To find the share of Zn replaced by Be at which the mean nearest-neighbour distance of ZnSe (zinc blende) comes to 2.3197 Å (within 0.0060 Å), I ran r2SCAN calculations in the unnamed plane-wave code. The available runs are at 0, 25, 50, 75 and 100 %, and computing at any other setting was not possible.

I began at 100 % and got 2.2353 Å. With the first run at the end of the range already too low, the search could only move one way. Running 50 % gave 2.3085 Å. Since the change was in the right direction but too small, 25 % comes next, with 2.3365 Å. No setting hits the target. The target of 2.3197 Å lies between the results for 25 % and 50 %, two neighbouring settings, but neither is within tolerance. The closest is 50 % at 2.3085 Å, and a straight line between the two results reaches the target at about 40 %.